This search covers 9 crystals that contain silicon. The target longitudinal speed of sound is 3.6 km/s, within 0.1 km/s. Candidates are calculated one after the other with PET-MAD-S 1.6 in UPET.

The table gives the known mean atomic mass of each candidate.

| candidate | structure | mean atomic mass (u) |
|---|---|---|
| Ru2SiGe | P-3m1 | 75.71 |
| TaV2Si3C6 | P3m1 | 36.60 |
| TiTa2Si2 | P4/mbm | 93.19 |
| SiGeSn2 | R3m | 84.53 |
| HfNbSiC | R3m | 77.87 |
| LuIn2Si | P4/mmm | 108.17 |
| HfTiMoSi6 | P2 | 54.54 |
| Mg8Si3Ge | Pm-3m | 29.28 |
| VSiGe | I4mm | 50.55 |

Guide for the search: in earlier results for crystals that contain silicon, the longitudinal speed of sound is mostly lower where the mean atomic mass is higher.

The first candidate, SiGeSn2, gives 4.0 km/s. The last result is too high, so the search moves to a higher mean atomic mass. TiTa2Si2 (93.19 u) gives 5.8 km/s. TiTa2Si2 moved the value away from the target, against the rule of thumb. The mean atomic mass alone does not decide the result. The search continues. Since the result is too high, the next candidate has a higher mean atomic mass. We choose LuIn2Si (108.17 u) and obtain 3.6 km/s. It matches 3.6 km/s within the tolerance. The search ends with this crystal.